The search runs over 15 crystals that contain strontium. The target band gap is 3.7 eV, within 0.1 eV. One candidate at a time gets an optB88-vdW calculation in SIESTA 5.4.2. We start from what earlier calculations give us. That is the formation energy of every candidate, listed below.

```
candidate,formation energy (eV/atom)
K2SrSb2O7 (I4/mmm),-1.986
BaSr2Sn3O9 (P4/mmm),-2.519
Sr2TiBiO6 (P4/mmm),-2.708
SrC2 (I4/mmm),-0.196
SrO (rock salt),-3.251
SrHfO3 (cubic perovskite),-3.782
NaSrAs (half-Heusler),-1.009
SrZn5 (P6/mmm),-0.272
BaSrF4 (R-3m),-4.404
BaSrZr2O6 (P4/mmm),-3.724
Sr3As2 (Fdd2),-1.253
SrZnSO (Cmcm),-2.104
Sr2NbInO6 (Fm-3m),-2.924
SrO (P6_3/mmc),-3.131
Sr5CaGeSnO2 (Amm2),-1.815
```

We can lean on earlier results for crystals that contain strontium. In those, the band gap is mostly smaller where the formation energy is higher. So we pick candidates with that in mind.

The first candidate is Sr2TiBiO6. Its band gap comes out at 0.0 eV. We fell short. So we pick BaSrF4, which has a lower formation energy of -4.404 eV/atom. The result is 6.6 eV. The last two results define a straight line. That line reaches the target near a formation energy of -3.659 eV/atom. So we take BaSrZr2O6, at -3.724 eV/atom, and get 3.2 eV. A linear estimate from the last two points says the formation energy should be about -3.824 eV/atom. The closest remaining candidate is SrHfO3, with -3.782 eV/atom. Its result is 3.7 eV. That result falls inside the tolerance. The search ends here with this crystal, after four runs.